What pressure brings the lattice parameter c of BaZr2SnO6 (P4/mmm) to 8.2543 Å, within 0.0060 Å? This was settled by calculations with PBEsol, using VASP 6.6.1. The settings at which runs are possible are limited to 0, 2, 4 and 8 GPa.

A first run was made at 0 GPa and gave 8.3179 Å. Because the result so far was too high and pressure usually shortens the lattice parameters, 4 GPa was chosen next. It gave 8.2549 Å. The target of 8.2543 Å is met within the tolerance, so no further runs were needed.